Finding the pressure that gives Cu (fcc) a chosen product of resistivity and mean free path

For Cu (fcc), the goal is a product of resistivity and mean free path of 6.41 ×10⁻¹⁶ Ω m², with a tolerance of 0.02 ×10⁻¹⁶ Ω m². The setting to vary is the pressure, and each run is a PBEsol calculation in the unnamed plane-wave code. The available runs cover 0, 4, 8, 12 and 16 GPa and nothing in between.

We start at 0 GPa and obtain 6.52 ×10⁻¹⁶ Ω m². The search began at one boundary of the settings, where the value proved too high. Moving to the only side left, it tries 8 GPa and finds 6.34 ×10⁻¹⁶ Ω m². Treating the change between the last two runs as linear, we expect the target near 4.9 GPa. The run at 4 GPa, the nearest available, gives 6.42 ×10⁻¹⁶ Ω m². This lies close enough to the target to end the search.